### HfTe2 (CdI2 type): the biaxial strain in the (0001) plane required for a given mean nearest-neighbour distance

For HfTe2 (CdI2 type), the biaxial strain in the (0001) plane was sought at which the mean nearest-neighbour distance equals 2.8595 Å, within 0.0010 Å. The answer was obtained from r2SCAN+D3(BJ) calculations in VASP. Only -3.6, -2.4, -1.2 and 0 % are available as settings for these runs.

The search was started at 0 %, where 2.8775 Å was obtained.
Because the result so far was too high and stretching a crystal usually moves its atoms apart, −1.2 % was chosen next. It gave 2.8681 Å.
By a linear estimate through the last two runs, about −2.3 % would be needed. At −2.4 %, the nearest setting available, 2.8592 Å was obtained.
With this result the target of 2.8595 Å is reached within the tolerance, and the search was ended after three runs.